This part asks at which strain along [111] under uniaxial stress the band gap of CaRh2O4 (spinel) comes to 1.118 eV, with a tolerance of 0.004 eV. To answer this, calculations were run with PBE in Quantum ESPRESSO 7.5. It should be kept in mind that runs are possible only at 0, +1.5, +3 and +4.5 %.

The value at 0 %, the first setting tried, is 1.177 eV.

Since the first result was too high and it came from the setting at the very end of the range, the search had to move in the only direction left. This led to +3 %, which gave 1.120 eV.

Since this lies within the tolerance, no further runs are needed.